Using MACE-MPA-0 in MACE, we calculated the maximum zone-centre phonon frequency without LO shift for one candidate at a time in order to find which of 11 crystals with the wurtzite structure reaches 653.7 cm⁻¹ within 10.0 cm⁻¹. Values of bulk modulus for each candidate, taken from earlier calculations, are listed below.

```
candidate  bulk modulus (GPa)
MgTe                     34.4
GaN                     155.2
InSb                     39.5
MgO                     120.3
SiSn                     66.2
GaSb                     49.6
AlAs                     85.6
GaP                      81.0
MgSe                     47.9
AcN                      56.6
MgS                      54.7
```

In previous work on crystals with the wurtzite structure, crystals with a higher bulk modulus were found for the most part to have a higher maximum zone-centre phonon frequency without LO shift. This observation informed the order in which candidates were examined.

The first candidate, InSb, gave a maximum zone-centre phonon frequency without LO shift of 173.0 cm⁻¹. The result lies below the target. The next candidate, GaN, has a higher bulk modulus (155.2 GPa) and gave 652.0 cm⁻¹. This crystal thus satisfies the target of 653.7 cm⁻¹ and concludes the search.